I want the strain along [0001] under uniaxial stress at which the density of ZrCu2P2 (P-3m1) reaches 6.274 g/cm³, within 0.006 g/cm³. I calculate it with PBEsol in Quantum ESPRESSO. I can only run the calculation at -2.4, -1.2, 0, +1.2 and +2.4 %.

I begin with +1.2 % and get 6.172 g/cm³. The value so far is too low. Since stretching a crystal usually lowers its density, I moved to -1.2 %, which gave 6.243 g/cm³. A linear estimate gives about -2.2 %. I take -2.4 %, the nearest setting, and get 6.276 g/cm³. This result is within the tolerance, so no further runs are needed.